# Picking from crystals of space group Imma that contain fluorine by volume per atom

Which of these 12 crystals of space group Imma that contain fluorine reaches a volume per atom of 17.2 Å³ within 0.2 Å³? Running them in turn with PBE+U in VASP 6.6.1. Table of candidates with their known mean atomic mass:

| candidate | mean atomic mass (u) |
|---|---|
| KNi3F7 | 31.65 |
| Li2GaCoF7 | 25.05 |
| CsVHgF6 | 55.38 |
| KZnCrF6 | 30.05 |
| RbMnGaF6 | 36.01 |
| CsMnCrF6 | 39.31 |
| CsTiMnF6 | 38.86 |
| RbMnPtF5 | 53.81 |
| InNi3F7 | 38.53 |
| CsFeHgF6 | 55.93 |
| K2MnNiF7 | 29.53 |
| Na2FeCoF7 | 26.70 |

Among crystals of space group Imma that contain fluorine, earlier results link a higher mean atomic mass to a larger volume per atom in most cases. The choice follows this. Run 1 is KNi3F7. Its volume per atom comes out at 12.7 Å³. Under target, so higher mean atomic mass next. Candidate RbMnPtF5, mean atomic mass 53.81 u. Result: 17.2 Å³. The crystal we looked for is found. The search ends.